# Finding the pressure that gives BaSnCO (P3m1) a chosen density

Let's find the pressure at which the density of BaSnCO (P3m1) hits 6.08 g/cm³, within 0.01 g/cm³. We use SevenNet 0.13.0 with SevenNet-0 for each run. The settings we can run are 0, 1, 2, 3 and 4 GPa, and those are the only ones available to us.

We begin at 1 GPa, which gives 5.87 g/cm³. The value so far is too low. We know that pressure raises the density, so the next setting should be on the side this points to. That is 3 GPa, and it gives 6.01 g/cm³.

The linear estimate from the last two runs is about 4.0 GPa. We take 4 GPa, the nearest setting we have, which gives 6.08 g/cm³. This is close enough to 6.08 g/cm³, and we can stop after three runs.